The goal is the biaxial strain in the (111) plane at which CoIrMo6 (Pm-3) has a volume per atom of 15.110 Å³, to within 0.010 Å³. Each run uses PET-OMat-S in UPET. Only -0.75, 0, +0.75 and +1.5 % are open to calculation.

The first setting tried is +1.5 %. It yields 15.210 Å³. The result is too high, and stretching a crystal usually gives it more volume. So +0.75 % is the next setting. It yields 15.114 Å³. The target is 15.110 Å³, and this result lies within the tolerance. We stop here.